### Screening of crystals with the Heusler structure that contain aluminium by density

Among 10 crystals with the Heusler structure that contain aluminium, a crystal with a density of 8.13 g/cm³, within 0.10 g/cm³, is sought. Calculations with PET-OMat-S in UPET are carried out for one candidate after another.

Known values of the mean atomic mass for the candidates are given in the following table.

```
candidate  mean atomic mass (u)
ScAlAg2                    71.9
AlCuRu2                    73.2
Eu2AlHg                   132.9
AlCo2Mo                    60.2
TaNbAl2                    82.0
Al2AuPd                    89.3
AlCoAg2                    75.4
AlOs2W                    147.8
MnAlCu2                    52.3
AlCo2Ag                    63.2
```

For crystals with the Heusler structure that contain aluminium, earlier results indicate that the mean atomic mass and the density mostly rise together. Candidates were therefore chosen on this basis.

The first candidate is ScAlAg2, and its density comes out as 6.64 g/cm³.

The last value lies below the target. Moving to a higher mean atomic mass, Al2AuPd (89.3 u) is calculated, and 9.63 g/cm³ is obtained.

The straight line through the two latest results indicates a mean atomic mass of about 80.6 u. Among those left, TaNbAl2, at 82.0 u, is nearest. It yields 8.08 g/cm³.

The target 8.13 g/cm³ is thereby met, so this crystal was taken as the one looked for.